We ask which of 13 films with (110) faces has an ionisation energy of 4.93 eV, within 0.20 eV, and calculate the ionisation energy one candidate at a time with LDA in SIESTA 5.4.2. The structures come from a prior relaxation with PBEsol. Each candidate already has a calculated band gap, shown in the table.

\begin{tabular}{lrrr}
\hline
candidate & crystal structure & film & band gap (eV) \\
\hline
MgSiN2(110) & – & 10 Å, Mg at the surface & 2.704 \\
Si2N2O(110) & Cmc2\_1 & 18.8 Å & 3.731 \\
CsKSiF6(110) & F-43m & 6.1 Å & 7.110 \\
ScNiSb(110) & half-Heusler & 19.2 Å & 0.174 \\
SiGeO4(110) & C222\_1 & 10.0 Å & 3.682 \\
ZnGeP2(110) & I-42d & 3.8 Å & 1.278 \\
In2AsP(110) & I-42d & 8.4 Å & 1.133 \\
SiO2(110) & C222\_1 & 8.7 Å & 5.236 \\
TaNO(110) & C2/m & 11.1 Å & 2.053 \\
RbAuO(110) & I4/mmm & 14.0 Å & 1.543 \\
MgF2(110) & rutile & 16.4 Å & 5.691 \\
Y2Si2O7(110) & C2/m & 5.4 Å & 3.705 \\
AgI(110) & rock salt & 6.3 Å & 0.262 \\
\hline
\end{tabular}

Earlier results for films with (110) faces show that those with a larger band gap mostly have a higher ionisation energy. This guides the choice of candidates.

TaNO(110) comes first and gives 6.62 eV. Too high. The next candidate, ScNiSb(110), has a smaller band gap (0.174 eV) and yields 3.86 eV. A linear estimate from the last two results suggests a band gap of about 0.902 eV. Among those left, In2AsP(110) is closest with 1.133 eV. Its result is 5.15 eV. The result exceeds the target. We therefore pick AgI(110), whose band gap is smaller at 0.262 eV, and obtain 5.06 eV. This crystal meets 4.93 eV, and the search concludes.